The target is a density of states near the Fermi level of 0.519 states/eV per atom ± 0.005 states/eV per atom for WSnTe4 (Imma). The share of Te replaced by Se is varied, and each setting is evaluated with PBEsol in GPAW. Only the settings 0, 25, 50, 75 and 100 % can be used for the runs.

At 100 %, the first calculation yielded 0.433 states/eV per atom. The first run was made at the extreme end of the available settings, and its result was too low. Only settings on one side therefore remain, and 50 % was taken next. It gave 0.478 states/eV per atom.

A straight line through the last two runs reaches the target at about 4 %. The nearest available setting, 0 %, gave 0.534 states/eV per atom. From a straight line through the last two points, the target is expected at approximately 13 %, so the nearest available setting, 25 %, was used next, giving 0.518 states/eV per atom. With this result inside the tolerance, the search was concluded after four runs.